**The net spin moment per atom of FeCoNi (Imm2) as a function of thickness of a film with (010) faces**

The aim is to find the thickness of a film with (010) faces that brings the net spin moment per atom of FeCoNi (Imm2) to 1.73 μB, within 0.01 μB. Each run is a PBEsol calculation in VASP. For reference, the available settings are 3.5, 5.3, 7 and 8.8 Å, and no others.

Starting at 7 Å, the calculation gives 1.70 μB. With the value too low and only one point so far, we add a run at 3.5 Å, which gives 1.81 μB. Since the runs at 3.5 Å and 7 Å bracket the target, we try 5.3 Å, which lies between them. The result is 1.73 μB. This falls within the tolerance, so the search is complete.